# Search over strain along [110] under uniaxial stress for a specified uniaxial stress of ZnTe (zinc blende)

At what strain along [110] under uniaxial stress does ZnTe (zinc blende) have a uniaxial stress of −0.7 GPa, within 0.1 GPa? This is determined by calculation, using Stillinger-Weber in LAMMPS 22 Jul 2025. For this study, calculations are possible at -2.4, -1.2, +1.2 and +2.4 % and at no other setting.

A first calculation at +2.4 % yields 1.5 GPa.

Because more stretching needs more tensile stress, a value that is too high points towards −1.2 %. That setting is run next and yields −0.7 GPa. That is close enough to the target, and the search stops at this point.